### The pressure at which CdZnS2 (P-4m2) attains a chosen isotopically pure lattice thermal conductivity at 300 K

We ask at which pressure the isotopically pure lattice thermal conductivity at 300 K of CdZnS2 (P-4m2) reaches 15.2 W/(m K), within 0.1 W/(m K), and answer this with PBEsol calculations in VASP. Runs are available at 0, 0.5, 1 and 2 GPa and at no other settings.

The first run, at 0 GPa, gives 15.4 W/(m K). Because the first run was already at a limit of the range and came out too high, the remaining choices all fall on one side. 1 GPa was next in line and produced 14.9 W/(m K). The linear estimate based on the last two runs is about 0.40 GPa. Running at 0.5 GPa, the nearest setting on offer, gives 15.2 W/(m K). This meets the target of 15.2 W/(m K) within the tolerance, which concludes the search.